Target transverse strain of CoNi2Si6 (P-3m1): determination of the strain along [0001] under uniaxial stress

Target: a transverse strain of −0.5 % for CoNi2Si6 (P-3m1), within 0.1 %, set by strain along [0001] under uniaxial stress. Runs use SevenNet-0 in SevenNet. The accessible settings are limited to -2.4, -1.2, +1.2 and +2.4 %.

First run: −2.4 %, with 1.0 %. The value so far is too high. Since a crystal that is stretched in one direction usually shrinks across it, the next setting is −1.2 %, which gives 0.5 %. The last two runs, joined by a straight line, reach the target at about +1.2 %. The run at +1.2 %, the nearest setting, yields −0.5 %. The target −0.5 % is met within the tolerance, which ends the search after three runs.